# Locating a crystal of specified minimum optical phonon frequency among crystals of space group P-43m that contain phosphorus

Candidates are drawn from 10 crystals of space group P-43m that contain phosphorus, and for each in turn the minimum optical phonon frequency is calculated with PBE in VASP. The aim is a value of 132.92 cm⁻¹, within 4.00 cm⁻¹.

The following table gives, for each candidate, the volume per atom as found in earlier calculations.

<table>
<tr><th>candidate</th><th>volume per atom (Å³)</th></tr>
<tr><td>B4PN3</td><td>7.40</td></tr>
<tr><td>InB3P4</td><td>14.98</td></tr>
<tr><td>In4Sb3P</td><td>33.76</td></tr>
<tr><td>Sc3BePS4</td><td>19.70</td></tr>
<tr><td>GaIn3P4</td><td>24.95</td></tr>
<tr><td>Al3BP4</td><td>18.35</td></tr>
<tr><td>Al4Sb3P</td><td>27.61</td></tr>
<tr><td>Y3ZnTlP4</td><td>30.32</td></tr>
<tr><td>B4Sb3P</td><td>16.52</td></tr>
<tr><td>Ga4Sb3P</td><td>27.51</td></tr>
</table>

The choice is guided by earlier results for crystals of space group P-43m that contain phosphorus, in which a larger volume per atom is mostly accompanied by a lower minimum optical phonon frequency.

For B4PN3, the first candidate, the minimum optical phonon frequency comes out at 481.06 cm⁻¹. With the result above the target, Y3ZnTlP4 follows, having a volume per atom of 30.32 Å³, which is larger. Its result is 50.49 cm⁻¹. Linear estimation from the last two results points to a volume per atom near 25.93 Å³. GaIn3P4, whose volume per atom is 24.95 Å³, is the closest left, and it gives 65.99 cm⁻¹. With the result below the target, Sc3BePS4 follows, having a volume per atom of 19.70 Å³, which is smaller. Its result is 111.32 cm⁻¹. The straight line through the two most recent results meets the target at a volume per atom of about 17.20 Å³. Nearest of the rest is B4Sb3P, at 16.52 Å³, with a result of 132.18 cm⁻¹. That result is within the tolerance, and this crystal is therefore the one sought.